**Selecting from crystals of space group R-3 that contain sulfur by shear modulus**

The task is to find, among 8 crystals of space group R-3 that contain sulfur, a crystal whose shear modulus is 12 GPa, to within 1 GPa. Each candidate is calculated in turn with SevenNet-l3i5 in SevenNet. For each candidate, the mean nearest-neighbour distance is known from earlier calculations:

| candidate | mean nearest-neighbour distance (Å) |
|---|---|
| AlGaS3 | 2.40 |
| Li2NbBiS6 | 2.49 |
| Li2NbSbS6 | 2.48 |
| Li2TaNbS6 | 2.46 |
| Al3GaS6 | 2.39 |
| Li2NbVS6 | 2.39 |
| Mg6TeSO12 | 1.89 |
| LiNbS3 | 2.42 |

The choice is guided by earlier results for crystals of space group R-3 that contain sulfur. In these, a larger mean nearest-neighbour distance mostly comes with a lower shear modulus. The search starts with Li2TaNbS6, which gives 31 GPa. This is above the target. A larger mean nearest-neighbour distance should help. Li2NbBiS6 has a mean nearest-neighbour distance of 2.49 Å, and its result is 12 GPa. That is close enough to 12 GPa, and the search ends with this crystal.